Question: which biaxial strain in the (001) plane gives GaIn3AsP3 (Pmm2) a band gap of 1.165 eV, within 0.004 eV? It is answered by runs with HSE06@PBE in GPAW 26.7.0. All structures come from an earlier relaxation with PBEsol, a different method. The setting must be one of -2.4, -1.2, 0, +1.2 and +2.4 %, as no other runs are possible.

The first run, at -2.4 %, gives 1.190 eV. At the outermost setting the value was already too high. The remaining settings therefore all lie on one side, and -1.2 % comes next, giving 1.177 eV.

Next comes 0 %, the available setting nearest to -0.1 %, where a straight line through the last two runs reaches the target. It gives 1.157 eV. Neither -1.2 % nor 0 % gives a result within the tolerance, although the target of 1.165 eV lies between them and no setting exists in between. The nearer one is 0 %, which gives 1.157 eV. Interpolating linearly, the target would be reached at about -0.5 %.